Out of 9 crystals that contain cadmium, one with a maximum zone-centre phonon frequency without LO shift of 437.36 cm⁻¹ is sought, within 10.00 cm⁻¹. Each candidate is calculated in turn with SevenNet-l3i5 in SevenNet 0.13.0. For each candidate, the bulk modulus is already known from previous calculations. The table lists these values.

```
candidate           bulk modulus (GPa)
CaCdF4 (Cmmm)                    70.44
CdO (rock salt)                 126.66
Mg2ZnCdO4 (P4/mmm)              158.01
Mg3Cd2Te3Se2 (Cm)                35.17
MgCdPb2As4 (I-4)                 49.25
Cd2FeAgTe4 (Cm)                  28.40
MgCd2Se2S (I-4m2)                47.62
CdHg2Te2Se (I-4m2)               36.73
AlInCd3O6 (R3m)                 126.63
```

The search relies on a trend seen in earlier results for crystals that contain cadmium. Those with a higher bulk modulus mostly have a higher maximum zone-centre phonon frequency without LO shift. First comes MgCdPb2As4, with a maximum zone-centre phonon frequency without LO shift of 232.64 cm⁻¹. The result is below the target. A crystal with a higher bulk modulus is next, AlInCd3O6 at 126.63 GPa, and it gives 662.84 cm⁻¹. The value lies above the target, so the next candidate needs a lower bulk modulus. CaCdF4, with 70.44 GPa, gives 430.88 cm⁻¹. The result meets the target value 437.36 cm⁻¹. This crystal is the one sought, found after three runs.